### Finding the pressure that gives Sr2MoO4 (I4/mmm) the wanted volume per atom

Which pressure gives Sr2MoO4 (I4/mmm) a volume per atom of 14.28 Å³, within 0.03 Å³? Calculations with LAK in VASP settle this. We pick the answer from 0, 2, 4 and 6 GPa, because those are the only settings we can run.

Starting at 0 GPa, we obtain 14.45 Å³.

So far the result is too high. We know that pressure lowers the volume per atom, so the next run uses 4 GPa and gives 14.08 Å³.

A straight line through the last two points meets the target at roughly 1.8 GPa. At 2 GPa, the nearest setting, we get 14.26 Å³.

With this result inside the tolerance, the search is complete.